The task is to find the share of Si replaced by Ti that puts the maximum zone-centre vibration frequency of SiO2 (P3_121) at 1135.6 cm⁻¹, with a tolerance of 8.0 cm⁻¹. We calculate with PBEsol, using VASP. The available settings are 0, 33.3, 66.7 and 100 %. There are no runs at any other setting.

We start at 66.7 %. That gives 1048.4 cm⁻¹.

Too low, and one run alone gives no direction. At 0 % the result is 1140.5 cm⁻¹.

That meets the target of 1135.6 cm⁻¹ within the tolerance, which ends the search.